At which biaxial strain in its plane does the minimum direct gap of GaInSe2 (single layer) reach 1.657 eV, to within 0.003 eV? Calculations with PBEsol in VASP can answer that. The calculations can only be run at a fixed set of settings: -0.75, 0, +0.75 and +1.5 %.

At 0 %, the starting point, the result is 1.648 eV.

With the value too low and no direction yet known, the next calculation goes to +1.5 %. It returns 1.451 eV.

Wrong direction, then. Trying -0.75 %, on the other side, gives 1.665 eV.

Here the search comes up empty. Results for the neighbouring settings -0.75 % and 0 % enclose the target of 1.657 eV, but both miss the tolerance. Closest is -0.75 %, at 1.665 eV, and a straight line between the two results meets the target near -0.40 %.